At which biaxial strain in the (10-10) plane does the mean nearest-neighbour distance of CdZnS2 (P3m1) come to 2.429 Å, within 0.001 Å? This is determined from MACE-MPA-0 calculations carried out in MACE. Runs can be performed at 0, +1, +2 and +3 % and at no other settings.

A first calculation at +3 % gives 2.447 Å.

The current value is too high. It is known that stretching a crystal usually moves its atoms apart. The search therefore moves to +1 %, which yields 2.429 Å. Since this is within the tolerance, the search terminates here, having required two runs.